**Finding the biaxial strain in its plane that gives Ga3TeSeS (single layer) the wanted band gap**

At which biaxial strain in its plane does the band gap of Ga3TeSeS (single layer) reach 1.900 eV, within 0.030 eV? To answer this, we ran r2SCAN calculations in GPAW 26.7.0. We only have calculations at 0, +0.75, +1.5 and +3 %, so those are the settings to choose from.

A first calculation at +3 % comes out at 1.598 eV. At the end of the range, the first run gave a value that is too low. That leaves settings on one side only. Next is +1.5 %, which gives 1.899 eV. This lands within the tolerance around the target of 1.900 eV, so no further runs are needed.